**Target density for NaTiBrN (R3m): search over the biaxial strain in the (0001) plane**

At which biaxial strain in the (0001) plane does the density of NaTiBrN (R3m) reach 4.265 g/cm³, within 0.010 g/cm³? We answer this with AM05 calculations in SIESTA. Runs are possible only at -1.5, 0, +1.5 and +3 %.

We start at +3 %. The result is 4.066 g/cm³. The last result is too low, and stretching a crystal usually lowers its density. The next setting is +1.5 %. It yields 4.162 g/cm³. A linear estimate from the last two runs puts the target near −0.1 %. We run at 0 %, the closest setting, and get 4.262 g/cm³. This value is within the tolerance of the target. The search took three runs in total.

Runs, in the order they were made:

| strain (%) | density (g/cm³) |
|---|---|
| 3 | 4.066 |
| 1.5 | 4.162 |
| 0 | 4.262 |